This record follows a search through 8 crystals of three elements for a density of 12.041 g/cm³, within 0.200 g/cm³. Each candidate is calculated in turn with PBEsol, using the unnamed code.

The table below gives the mean atomic mass of every candidate, which is known beforehand.

```
candidate  structure  mean atomic mass (u)
AgInTe2         C2/m                119.47
ScBN2         Pmc2_1                 20.95
InAg2Au         P3m1                131.88
MgNi2P          Pnma                 43.17
ZnCd5Se6          C2                 91.77
TiNbMo2         Cmmm                 83.17
YSc5N6          C2/m                 33.14
RuMoN2          P3m1                 56.26
```

We rely on a trend seen in earlier results for crystals of three elements. Those with a higher mean atomic mass mostly have a higher density.

We start with TiNbMo2. Its density is 8.714 g/cm³. Too low. Moving to a higher mean atomic mass, the search takes InAg2Au, at 131.88 u, which returns 12.084 g/cm³. That matches the target of 12.041 g/cm³, so this crystal is the one sought.